Which of 13 crystals of three elements has an effective electron mass of 0.35 mₑ, within 0.01 mₑ? To answer this, I calculated the effective electron mass of one candidate after another with PBEsol+D3 in GPAW. The structures used here are those obtained from an earlier relaxation with PBE.

For reference, the candidates and their band gap, known from earlier calculations, are:

\begin{tabular}{lrr}
\hline
candidate & structure & band gap (eV) \\
\hline
LiBeSb & P6\_3/mmc & 1.281 \\
SiP2O7 & P6\_3/m & 5.829 \\
ZnSnO3 & C2/m & 0.559 \\
Si3Ge3N8 & Imm2 & 1.999 \\
Al2InN3 & P-3m1 & 2.283 \\
LiBeBi & P6\_3/mmc & 1.082 \\
Zn4TeSe3 & P-43m & 0.875 \\
AlIn2P3 & I-4m2 & 1.060 \\
Si2As2O & Cmc2\_1 & 1.252 \\
K8SeS3 & Pm-3m & 2.152 \\
CaZn3Te4 & Amm2 & 1.047 \\
Al2TeO6 & Cmmm & 0.434 \\
Ge2SnN4 & Cc & 0.566 \\
\hline
\end{tabular}

I picked the next candidate using a trend seen in earlier results for crystals of three elements, where those with a larger band gap mostly also have a larger effective electron mass.

1. The first candidate is SiP2O7, whose effective electron mass comes out as 0.54 mₑ.
2. The value is above the target. Moving to a smaller band gap, I calculated Al2InN3, whose band gap is 2.283 eV, and found 0.35 mₑ.

The search therefore ends here, with this crystal as the one sought.